Here's the question: at which thickness of a film with (110) faces does the density of states near the Fermi level of BeCo2Si (Heusler) reach 0.640 states/eV per atom, to within 0.020 states/eV per atom? We answer it with PBEsol calculations in VASP. Our options for the calculation are 3.8, 5.6, 7.5 and 9.4 Å. Any answer has to be one of these.

The first run, at 9.4 Å, gives 0.541 states/eV per atom.
Look at where we started: an end of the range, and the value was already too low. Only one direction is left, so we go to 5.6 Å, which gives 0.735 states/eV per atom.
Now we've bracketed it somewhere between 5.6 Å and 9.4 Å. The next run is at 7.5 Å, between the two, and gives 0.650 states/eV per atom.
Here the result is inside the tolerance, and the search is done after three runs.